Question: which of 13 crystals of space group R-3m that contain sulfur has a Young's modulus of 99.0 GPa, within 3.0 GPa? The Young's modulus is calculated for one candidate at a time with PET-OMat-S in UPET 0.3.1. Candidates and their mean nearest-neighbour distance from prior calculations:

| candidate | mean nearest-neighbour distance (Å) |
|---|---|
| CsLuS2 | 2.9147 |
| ZnSnS2 | 2.6795 |
| FeNi4S8 | 2.2808 |
| InCo3PbS2 | 2.3211 |
| ZrSn3S8 | 2.5991 |
| AuIrS2 | 2.3350 |
| Zn2Cr3AlS8 | 2.3701 |
| Sn2SeS | 2.9573 |
| CrAl3Cd2S8 | 2.4486 |
| Pb2TeS | 3.0947 |
| PbSnS2 | 2.9465 |
| Co3Ge2S2 | 2.2697 |
| Ge2SeS | 2.7644 |

Earlier results for crystals of space group R-3m that contain sulfur show that a larger mean nearest-neighbour distance mostly goes with a lower Young's modulus. This guides the choice of the next candidate.

The first candidate, CsLuS2, gives 64.7 GPa.

A smaller mean nearest-neighbour distance should raise the result. Candidate ZrSn3S8 (2.5991 Å) gives 56.9 GPa.

Against the rule of thumb, ZrSn3S8 lands further from the target. The mean nearest-neighbour distance alone does not decide the result. Being below the target, this result points to a crystal with a smaller mean nearest-neighbour distance. Co3Ge2S2, whose mean nearest-neighbour distance is 2.2697 Å, gives 160.1 GPa.

A straight line through the last two results puts the target at a mean nearest-neighbour distance of about 2.4647 Å. Nearest among those left: CrAl3Cd2S8 (2.4486 Å), giving 81.1 GPa.

Straight-line estimate: mean nearest-neighbour distance 2.4081 Å. Next: Zn2Cr3AlS8, at 2.3701 Å. Result 100.8 GPa.

This crystal meets the target within tolerance, found after five runs. End of search.